Here we have 9 crystals of space group C222, and we want the one whose net spin moment per atom is 0.573 μB, within 0.020 μB. We'll compute net spin moment per atom candidate by candidate with PBE in GPAW 26.7.0. From earlier calculations we already know the density of states near the Fermi level for every candidate. The table lists them.

```
candidate,DOS within 0.2 eV of the Fermi level (states/eV per atom)
Hf2CoNi3Si4,0.52
Nb2MnSi6,0.27
HfV2O6,0.24
TiCr2Sn6,0.65
Cr2MoSn6,0.74
TiCr2Ga6,0.85
Hf2CoPt3Si4,0.51
Zr2CoNi2RuSi4,0.50
TiCr2Ge6,0.38
```

For crystals of space group C222, a higher density of states near the Fermi level has mostly gone with a larger net spin moment per atom in earlier results, so that's a useful guide here.

We start with TiCr2Sn6, and its net spin moment per atom comes out at 0.528 μB. This is too low. A crystal with a higher density of states near the Fermi level is next. This is Cr2MoSn6, with a density of states near the Fermi level of 0.74 states/eV per atom. It gives 0.564 μB. That matches the target of 0.573 μB within the tolerance, so this crystal is the one we wanted.